We look for a crystal with a density of states near the Fermi level of 0.946 states/eV per atom, within 0.020 states/eV per atom, among 8 films with (010) faces, calculating one candidate after another with r2SCAN in GPAW.

Here are the candidates alongside their mean nearest-neighbour distance, as found in earlier calculations.

| candidate | crystal structure | film | mean nearest-neighbour distance (Å) |
|---|---|---|---|
| NbW(010) | Cmmm | 6.8 Å | 2.7466 |
| TeSe(010) | – | 9 Å, Se at the surface | 2.5958 |
| TiGe2(010) | Fddd | 4.3 Å | 2.6127 |
| Mo2Si3Ge(010) | Amm2 | 4.6 Å | 2.5163 |
| WMo(010) | Cmme | 8.9 Å | 2.6694 |
| MoSiGe(010) | Fdd2 | 6.6 Å | 2.5221 |
| TiMo(010) | Cmmm | 6.9 Å | 2.6661 |
| ReW3(010) | Immm | 8.9 Å | 2.6625 |

The choice is guided by what earlier results show for films with (010) faces: those with a larger mean nearest-neighbour distance mostly also have a higher density of states near the Fermi level. Beginning with TeSe(010), we obtain a density of states near the Fermi level of 0.561 states/eV per atom. The result falls short, pointing to a crystal with a larger mean nearest-neighbour distance. We take NbW(010), at 2.7466 Å, and obtain 0.939 states/eV per atom. This crystal is the one the search set out to find.